Task: find which of 13 films with (100) faces has an ionisation energy of 4.975 eV, within 0.100 eV. Ionisation energy is calculated one candidate at a time with PBE+D3 in VASP 6.6.1. Geometries come from an earlier relaxation with PBEsol. The band gap of each candidate is known from earlier calculations and is listed below.

| candidate | crystal structure | film | band gap (eV) |
|---|---|---|---|
| RbTlO(100) | P4/nmm | 12.7 Å | 0.6 |
| K2Na3Cl5(100) | I4/mmm | 6.3 Å | 4.0 |
| AlGaInN3(100) | P2_1 | 14.7 Å | 1.5 |
| SiGeO4(100) | C2/m | 13.1 Å | 0.4 |
| Al2O3(100) | C2/m | 5.7 Å | 4.2 |
| BaTe3(100) | P-42_1m | 15.8 Å | 0.9 |
| Ba2CdAs2(100) | Cmc2_1 | 9.1 Å | 0.5 |
| Ga5SbAs4(100) | Imm2 | 8.2 Å | 0.9 |
| AlGaInSb3(100) | Imm2 | 4.4 Å | 0.9 |
| CdSO4(100) | Pmn2_1 | 13.0 Å | 3.0 |
| Si2GeC(100) | Pmn2_1 | 9.9 Å | 0.4 |
| AlIn4As3P2(100) | I-4m2 | 8.4 Å | 1.2 |
| Ga2O3(100) | C2/m | 11.9 Å | 2.2 |

Earlier results for films with (100) faces mostly pair a larger band gap with a higher ionisation energy. The next candidate is chosen on that basis.

1. The first candidate is Si2GeC(100), with an ionisation energy of 4.851 eV.
2. Ba2CdAs2(100) follows, chosen for its larger band gap of 0.5 eV. Result: 3.412 eV.
3. For Ba2CdAs2(100), the result departs from the target despite its band gap. The search goes on. To raise the value, Ga2O3(100) (band gap 2.2 eV, so larger) is tried: 7.017 eV.
4. Estimating linearly, the target corresponds to a band gap of about 1.2 eV. AlIn4As3P2(100), at 1.2 eV, is run next and gives 5.055 eV.

That meets the target within the tolerance. This crystal is the one sought, and the search ends here.